At which strain along [100] under uniaxial stress does the volume per atom of BaSrZr2O6 (Imm2) come to 14.59 Å³, within a tolerance of 0.02 Å³? Calculations with r2SCAN, carried out in VASP, are used to answer this. Runs were possible at -2, -1, 0, +1 and +2 % only, and the discussion below is confined to these settings.

Beginning at 0 %, the first run returns 14.43 Å³. At +1 %, the calculation gives 14.50 Å³. This setting was selected because the preceding value was too low and because stretching a crystal usually gives it more volume.

Drawing a straight line through the two most recent results, the target would be met at approximately +2.3 %. The calculation is therefore made at +2 %, the nearest available setting, and gives 14.58 Å³. This is sufficiently close to the target value of 14.59 Å³, and the search ends here.